Worked example: the share of Ge replaced by Si at which ZnGeO3 (R3c) reaches a given mean nearest-neighbour distance

Worked exercise: using PBEsol in the unnamed plane-wave code, determine the share of Ge replaced by Si for which the mean nearest-neighbour distance of ZnGeO3 (R3c) equals 1.883 Å to within 0.005 Å. It should be borne in mind that the computations are limited to 0, 25, 75 and 100 %.

The opening run is made at 75 %, and it returns 1.831 Å. The value is below the target. One run alone does not show the direction to move in, so we try 100 % next and obtain 1.821 Å.

The last step went the wrong way, so the next run is on the other side, at 25 %. It gives 1.874 Å. Not far enough yet, although the direction is right. A run further on, at 0 %, returns 1.899 Å. The target of 1.883 Å lies between the results for 0 % and 25 %, which are neighbouring settings, but neither result is within the tolerance. The closer of the two is 25 %, with 1.874 Å. A straight line between the two results reaches the target at about 16 %.

Below, the runs just described are set out in the order in which they were carried out.

```
share replaced (%)  mean nearest-neighbour distance (Å)
75                                                1.831
100                                               1.821
25                                                1.874
0                                                 1.899
```